The question here is which of 8 magnesium-doped crystals has a maximum gap near the Fermi level of 1.600 eV, within 0.060 eV. The maximum gap near the Fermi level is calculated for one candidate at a time with PBE+D3(BJ) in VASP 6.6.1.

Values of the distance to the site's neighbours, known from earlier calculations, are collected below for all candidates.

```
candidate,crystal structure,defect,mean distance to neighbours (Å)
Sb2SeSI2,Pmn2_1,"Mg-doped, cell of 24 atoms",2.59
BiSb3Te4S2,Cm,"Mg-doped, cell of 30 atoms",2.56
SbSI,Pnma,"Mg-doped, cell of 24 atoms",2.53
BiSCl,Pnma,"Mg-doped, cell of 24 atoms",2.59
Na2O,antifluorite,"Mg-doped, cell of 48 atoms",2.09
AlBN2,Cm,"Mg-doped, cell of 36 atoms",2.01
Sb2Te2Se,R3m,"Mg-doped, cell of 35 atoms",2.88
GaInSeS,R3m,"Mg-doped, cell of 28 atoms",2.55
```

As earlier results for magnesium-doped crystals show, those with a larger distance to the site's neighbours tend to have a smaller maximum gap near the Fermi level, which serves as a guide in choosing candidates.

For Mg-doped Sb2SeSI2, the first candidate, the maximum gap near the Fermi level comes out as 1.431 eV. The result is too low, so the next candidate should have a smaller distance to the site's neighbours: Mg-doped SbSI, at 2.53 Å, which gives 1.617 eV. The tolerance is satisfied, which identifies this crystal as the one the search was looking for.